## Searching crystals of four elements for a crystal with a target effective hole mass

This search looks through 12 crystals of four elements for an effective hole mass of 1.9 mₑ, within 0.1 mₑ. I ran PW91 calculations in VASP for one candidate after another.

From earlier calculations I already have the minimum direct gap for every candidate, as shown in the following table.

```json
[
  {"candidate": "LaYSc2O6 (P4/mmm)", "minimum direct gap (eV)": 2.58},
  {"candidate": "TaPb2BiO6 (Fm-3m)", "minimum direct gap (eV)": 0.98},
  {"candidate": "LaLu2YO6 (P4/mmm)", "minimum direct gap (eV)": 2.07},
  {"candidate": "Zn6Te2Se3S (P3m1)", "minimum direct gap (eV)": 0.33},
  {"candidate": "Y2TiPbO6 (R32)", "minimum direct gap (eV)": 1.71},
  {"candidate": "Li2TaNbO6 (R3)", "minimum direct gap (eV)": 3.40},
  {"candidate": "Zn3TeSeS (P3m1)", "minimum direct gap (eV)": 0.33},
  {"candidate": "ZrHfSnO6 (P3m1)", "minimum direct gap (eV)": 3.03},
  {"candidate": "SrLi3GaTe4 (P-43m)", "minimum direct gap (eV)": 0.71},
  {"candidate": "AlGa2P2N (Imm2)", "minimum direct gap (eV)": 0.38},
  {"candidate": "Li2TaNbS6 (R3)", "minimum direct gap (eV)": 0.96},
  {"candidate": "Y2TiSnO6 (R32)", "minimum direct gap (eV)": 1.08}
]
```

Earlier results for crystals of four elements link the two properties: a larger minimum direct gap mostly means a larger effective hole mass. I pick the candidate accordingly. My first calculation was for LaLu2YO6. It gave 0.7 mₑ. Since the value falls short of the target, I took ZrHfSnO6, whose minimum direct gap is larger at 3.03 eV. The result was 1.0 mₑ. To bring the value up, I picked Li2TaNbO6, with a larger minimum direct gap (3.40 eV), and got 2.2 mₑ. None of the candidates met the target of 1.9 mₑ. From the search rule and the results of three runs, I expect the wanted crystal to have a minimum direct gap between 3.03 eV and 3.40 eV. No untried candidate lies in that interval. My closest result is 2.2 mₑ, for Li2TaNbO6.